At which strain along [100] under uniaxial stress does MgSiO3 (Cmcm) have a minimum direct gap of 4.97 eV? A deviation of up to 0.02 eV is accepted. The search uses WC calculations run in Quantum ESPRESSO 7.5. Structures were not relaxed in this step. They had been relaxed beforehand with HSE06. Only the settings -1.2, 0, +1.2 and +2.4 % are available for runs.

At 0 %, the first run gives 5.13 eV. This is above the target. A second point is needed to see the trend. It is taken at +1.2 % and gives 4.98 eV. The tolerance is met. The search concludes with two runs in total.